This section looks for an ionisation energy of 5.1 eV, within 0.1 eV, among 12 films with (11-20) faces. We compute the ionisation energy of each candidate separately, with AM05 in SIESTA. These calculations start from structures relaxed beforehand with PBE.

The band gap of each candidate is known from earlier calculations. The values are listed below.

\begin{tabular}{lrrr}
\hline
candidate & crystal structure & film & band gap (eV) \\
\hline
AlInAs2(11-20) & R3m & 8.4 Å & 1.30 \\
Mg4CdSe5(11-20) & R3m & 4.3 Å & 3.05 \\
Si2GeSn(11-20) & P3m1 & 8.2 Å, H-capped & 1.35 \\
Al3AsP2(11-20) & P3m1 & 3.9 Å & 2.17 \\
Si(11-20) & R-3 & 7.1 Å, H-capped & 1.36 \\
AlH3(11-20) & R-3c & 4.5 Å & 2.76 \\
AlGaSbAs(11-20) & R3m & 4.2 Å & 1.62 \\
TiSi3C4(11-20) & P3m1 & 7.8 Å & 0.73 \\
Al2GaInN4(11-20) & P3m1 & 8.1 Å & 1.32 \\
CsMgCl3(11-20) & P6\_3/mmc & 14.9 Å & 5.04 \\
Al2InSb3(11-20) & P3m1 & 4.5 Å & 1.43 \\
Ga3SbAs2(11-20) & P3m1 & 6.3 Å & 0.34 \\
\hline
\end{tabular}

The choice follows a trend seen in earlier results for films with (11-20) faces. Those with a larger band gap mostly have a higher ionisation energy.

Ga3SbAs2(11-20) is calculated first. It gives 4.8 eV. The value falls short of the target. A larger band gap is called for. AlInAs2(11-20) has 1.30 eV and gives 5.1 eV. This is the crystal that was looked for. The search took two runs.